The minimum direct gap of MgZnO2 (Pmma) as a function of biaxial strain in the (100) plane

Calculations with PBE+D3(BJ), done in VASP, are used to find the biaxial strain in the (100) plane at which the minimum direct gap of MgZnO2 (Pmma) comes to 2.433 eV, within a tolerance of 0.007 eV. For reference, the available settings are -2, -1, 0, +1 and +2 %, and no others.

The first run, at -2 %, gives 2.467 eV. A value above the target at the outermost setting leaves settings on one side only. The next, 0 %, yields 2.397 eV. A linear estimate based on the two most recent runs points to about -1.0 %. Running at the nearest setting, -1 %, gives 2.435 eV. The result meets the target within the tolerance, which ends the search after three runs.